The question was which of 12 crystals with the half-Heusler structure had an elastic constant C12 of 183 GPa, within 3 GPa. It was answered by HSE06 calculations in VASP, one candidate after another.

Earlier calculations had already given the volume per atom for every candidate, as shown in the following table.

| candidate | volume per atom (Å³) |
|---|---|
| TaIrSi | 17.116 |
| TaIrSn | 19.614 |
| TaIrGe | 17.733 |
| HfIrSb | 20.531 |
| NbCoGe | 14.915 |
| TiIrSb | 18.968 |
| LiMgAs | 19.463 |
| NbRuP | 16.109 |
| NbCoSi | 14.328 |
| NbRuAs | 17.089 |
| ZrIrSb | 20.850 |
| NbRuBi | 20.157 |

Among crystals with the half-Heusler structure, a larger volume per atom mostly went with a lower elastic constant C12 in earlier results, and the search made use of this.

First, NbRuAs was calculated, giving 167 GPa. Since the value was too low, NbRuP was calculated next, as its volume per atom of 16.109 Å³ was smaller. The result was 184 GPa. The target of 183 GPa was met by NbRuP, at 184 GPa, after two runs.